## A screen of crystals of space group Imm2 for a chosen minimum direct gap

The task is to find, among 12 crystals of space group Imm2, a crystal whose minimum direct gap is 0.37 eV, within 0.08 eV. Each candidate is calculated in turn with PBE as implemented in VASP. Earlier calculations provide the mean nearest-neighbour distance for every candidate. These values are collected below.

| candidate | mean nearest-neighbour distance (Å) |
|---|---|
| InAsTeS2 | 2.49 |
| PtSnSe2S2 | 2.49 |
| Al5Sb2As2P | 2.49 |
| Al6GaAs6P | 2.46 |
| Al7Sb4P3 | 2.54 |
| Al5SbP4 | 2.41 |
| AlGa4P5 | 2.38 |
| Sc2GeTe3S | 2.75 |
| LaAl2BiO6 | 2.02 |
| ZnSiO3 | 1.85 |
| ZnCd2Se2S | 2.49 |
| Ga4InN5 | 1.99 |

In crystals of space group Imm2, as earlier results show, those with a larger mean nearest-neighbour distance mostly have a smaller minimum direct gap. The search is directed accordingly.

Starting with ZnSiO3, we obtain a minimum direct gap of 2.30 eV. The value exceeds the target, so we turn to a larger mean nearest-neighbour distance and calculate Al5SbP4 (2.41 Å), which yields 0.58 eV. Since the result is too high, the next candidate should have a larger mean nearest-neighbour distance. We choose Al6GaAs6P, with 2.46 Å, and obtain 1.43 eV. The result for Al6GaAs6P moved away from the target, against the rule of thumb, so the mean nearest-neighbour distance is not all that counts. The search continues. Since the result is too high, the next candidate should have a larger mean nearest-neighbour distance. We choose Al7Sb4P3, with 2.54 Å, and obtain 0.73 eV. With the result above the target, we continue with Sc2GeTe3S, whose mean nearest-neighbour distance is larger at 2.75 Å. It gives 0.39 eV. No further crystals need to be examined, since this one meets the target within the tolerance.